# Among crystals of the NiAs type, a crystal with a given density of states near the Fermi level

To find which of 8 crystals of the NiAs type reaches a density of states near the Fermi level of 0.457 states/eV per atom within 0.020 states/eV per atom, calculations with rSCAN in VASP are made candidate by candidate. Structural relaxation preceded these calculations and was done with r2SCAN.

Already known for each candidate is the mean atomic mass, given in the following table.

| candidate | mean atomic mass (u) |
|---|---|
| MoN | 55 |
| CoNi | 59 |
| MnSb | 88 |
| MnBi | 132 |
| MnAs | 65 |
| CoRu | 80 |
| CoCu | 61 |
| MnP | 43 |

Since earlier results for crystals of the NiAs type show a higher mean atomic mass mostly going with a lower density of states near the Fermi level, the candidates are chosen accordingly.

The first candidate is MnP, and its density of states near the Fermi level comes out as 0.553 states/eV per atom. Since the result is too high, the next candidate has a higher mean atomic mass. This is MoN, at 55 u, and it gives 0.460 states/eV per atom. Since this is within the tolerance of the target value, this crystal is the one that was looked for, found after two runs.